Runs with PBEsol in the unnamed plane-wave code were made to find the biaxial strain in the (010) plane at which FeNi6Pt (Cmcm) had a density of 11.102 g/cm³, within 0.020 g/cm³. Only the settings -0.75, 0, +0.75 and +1.5 % were available for the runs.

The search began at 0 %, which gave 11.206 g/cm³. The current value was too high, and stretching a crystal usually lowers its density. Accordingly, +1.5 % was chosen as the next setting. Its run gave 10.993 g/cm³. A linear estimate from the last two runs put the target at about +0.73 %, so the next run was made at the nearest available setting, +0.75 %. It gave 11.101 g/cm³. The tolerance was met at this point, and the search ended.

For reference, the runs described above are listed below in the order in which they were made.

```
strain (%),density (g/cm³)
0,11.206
1.5,10.993
0.75,11.101
```